### A search among films that contain germanium for a given ionisation energy

The aim is to find, among 10 films that contain germanium, one whose ionisation energy is 8.075 eV within 0.100 eV. Candidates are done one at a time, with PBEsol in VASP 6.6.1. Earlier calculations provide the band gap of every candidate. The table shows them.

```
candidate          crystal structure                     film  band gap (eV)
SiGe4(100)                      C2/m          5.7 Å, H-capped           1.52
Ge4Te2SeS(010)                    Cm                    8.0 Å           0.59
SiGe2Sn3(11-20)                 P3m1          8.6 Å, H-capped           0.74
CdGeN2(010)                        –  14 Å, Cd at the surface           1.03
GeSnO4(010)                   P2_1/c                    7.0 Å           1.83
HfGeO4(100)                     Cmmm                   13.1 Å           1.21
Ge4SnTe2S3(11-20)                R3m                    8.1 Å           0.75
GeSnTeSe(11-20)                  R3m                    6.3 Å           0.33
Ca4SiGe(101)                  P4/mmm                   16.4 Å           0.56
Ge3TeSeS(010)                     Cm                    9.9 Å           0.58
```

Among films that contain germanium, those with a larger band gap mostly have a higher ionisation energy. Earlier results show this. The search uses it.

First comes SiGe4(100), with an ionisation energy of 4.916 eV. Since this falls short of the target, the search moves to a larger band gap. GeSnO4(010) has 1.83 eV and gives 8.107 eV. This crystal matches the target. The search ends after two runs.